We want to find, among 16 crystals of four elements, one with a minimum direct gap of 5.0 eV, give or take 0.2 eV. Candidates are calculated one after another with HSE06 in the unnamed plane-wave code.

We already have the mean atomic mass for all the candidates. It is given in the table below.

| candidate | structure | mean atomic mass (u) |
|---|---|---|
| AlGa3As3P | Pmm2 | 61.49 |
| Be2GeSnAs4 | I-4 | 63.63 |
| MgGaInTe4 | I-4 | 102.75 |
| Ti4PdPt3Ge4 | P-43m | 97.80 |
| ZnCu2GeTe4 | I-42m | 96.94 |
| BaAgSeF | P4/nmm | 85.79 |
| MgPb2SeS2 | P-3m1 | 96.97 |
| Ga2Cu2Se3S | C2 | 66.94 |
| LaLuAl2O6 | P4/mmm | 46.38 |
| Al3CuP2Te2 | P-4m2 | 57.70 |
| ZnCd4Te4Se | I-4m2 | 110.44 |
| Cd2Si2AsP3 | C2 | 56.10 |
| BaSrZr2O6 | Imm2 | 50.34 |
| ScGa2InO6 | Imm2 | 39.52 |
| LiGaSeS | I2_12_12_1 | 46.92 |
| Ba2LaTaO6 | R-3 | 69.05 |

Earlier results for crystals of four elements show that those with a higher mean atomic mass mostly have a smaller minimum direct gap, which guides the choice.

Starting with BaAgSeF, the result is 2.2 eV. Since the value is too low, a crystal with a lower mean atomic mass comes next. That is LaLuAl2O6, at 46.38 u, and it yields 4.9 eV. That matches the target of 5.0 eV, and the search stops after two runs.